Among 15 crystals that contain vanadium, the one with a formation energy of −0.6883 eV/atom, within 0.0900 eV/atom, was sought by calculating one candidate after another with PBEsol in GPAW. Known from earlier work, the volume per atom of each candidate appears in the table below.

| candidate | volume per atom (Å³) |
|---|---|
| TaV3O10 (P1) | 10.76 |
| NbVC (P2_1/m) | 12.30 |
| Hf2TiV2N5 (Immm) | 9.99 |
| ZrV2 (I4/mmm) | 16.07 |
| VInO4 (Cmcm) | 13.54 |
| NbV4Si3 (I4/mcm) | 13.45 |
| TaVSi2 (Pmmm) | 14.14 |
| V3W (P4/mmm) | 13.70 |
| Ta2NbV2C5 (Immm) | 10.22 |
| VAl2Mo5 (P-4m2) | 14.67 |
| HfVO4 (P-42_1m) | 11.13 |
| ZrVCo4Si4 (C2/m) | 12.70 |
| ScVPt2 (Amm2) | 15.75 |
| VW2MoSi8 (Cmmm) | 13.21 |
| ZrV2C (Cmcm) | 12.54 |

Earlier results for crystals that contain vanadium show that those with a larger volume per atom mostly have a higher formation energy, and this guided the choice of candidates.

Starting with TaVSi2, the calculation yields −0.3120 eV/atom. Being too high, the result leads to NbV4Si3, a candidate with a smaller volume per atom of 13.45 Å³. Its calculation gives −0.5673 eV/atom. Drawing a straight line through the last two points gives a volume per atom of roughly 13.12 Å³ for the target, and the nearest remaining candidate, VW2MoSi8 (13.21 Å³), yields −0.5024 eV/atom. The value for VW2MoSi8 runs counter to the rule of thumb and moves away from the target, so the volume per atom alone does not settle the matter, and the search continues. Since the result lies above the target, the next candidate has a smaller volume per atom. It is ZrVCo4Si4, at 12.70 Å³, and it gives −0.6293 eV/atom. That matches −0.6883 eV/atom within the tolerance, so this crystal is the one being looked for.